The aim here is to find the biaxial strain in the (111) plane at which Al4AsP3 (P-43m) attains a maximum zone-centre phonon frequency without LO shift of 417.53 cm⁻¹, to within 0.70 cm⁻¹. The answer comes from calculations with PBEsol, run in GPAW 26.7.0. Within this study, a crystal can be computed at -0.75, 0, +0.75 and +1.5 % only.

At +0.75 %, the starting point, the calculation returns 420.25 cm⁻¹. Too high, then, though one run cannot tell which way to adjust. A second run at 0 % produces 423.86 cm⁻¹.

Drawing a straight line through the last two points places the target near +1.32 %. The run is made at +1.5 %, the nearest possible setting, and returns 417.11 cm⁻¹. The value is acceptably close to 417.53 cm⁻¹, and no further runs are required.

For reference, all of the runs discussed so far are collected in the following table, in the sequence in which they were made.

```
strain (%)  max. phonon at Γ, no LO shift (cm⁻¹)
0.75                                      420.25
0                                         423.86
1.5                                       417.11
```